### Ag3Sn (Pmmn): search over strain along [100] under uniaxial stress for a target mean nearest-neighbour distance

I am searching for the strain along [100] under uniaxial stress that brings the mean nearest-neighbour distance of Ag3Sn (Pmmn) to 2.9695 Å, within 0.0008 Å. Each run is a PBE calculation in Quantum ESPRESSO. For this, I am restricted to runs at 0, +0.75, +1.5 and +2.25 %.

I started at 0 % and got 2.9802 Å. My starting point was already at the end of the range, and the result there was too high. That leaves only one direction to go, so the next run was +1.5 %, which gave 2.9691 Å. Good enough: the result is within tolerance, and I made two runs in total. Between the runs, an interpolation puts exactly 2.9695 Å at about +1.446 %.